The task is to find the share of Si replaced by Ge at which the density of CoSi (CsCl type) reaches 8.326 g/cm³, within 0.100 g/cm³. Calculations with PET-OMat-S in UPET answer this. Calculations are available only at 0, 25, 50, 75 and 100 %.

The starting point is 100 %. There the value is 8.715 g/cm³. A value that is too high came from the first run. That run used a setting at the end of the range. The remaining candidates all lie on one side. 50 % comes next. The result is 7.785 g/cm³. A linear estimate from the last two runs puts the target near 79 %. The closest setting that can be used is 75 %. The run there gives 8.266 g/cm³. This is within the tolerance. The search ends here.